# Finding the strain along a shortest lattice vector under uniaxial stress that gives In6Se5S (single layer) a target minimum direct gap

We ask at which strain along a shortest lattice vector under uniaxial stress the minimum direct gap of In6Se5S (single layer) reaches 1.94 eV, within 0.01 eV. We answer this with r2SCAN calculations in the unnamed plane-wave code. Calculations are available only at -2, -1, 0, +1 and +2 %.

Our first run uses +1 % and returns 1.98 eV. The result lies above the target. A second run at +2 % is needed to find the direction. It yields 1.91 eV. Between +1 % and +2 %, two neighbouring settings, the result passes the target of 1.94 eV. Both results lie outside the tolerance. With 1.91 eV, +2 % is the closer of the two. The target would be reached at roughly +1.6 % on a straight line.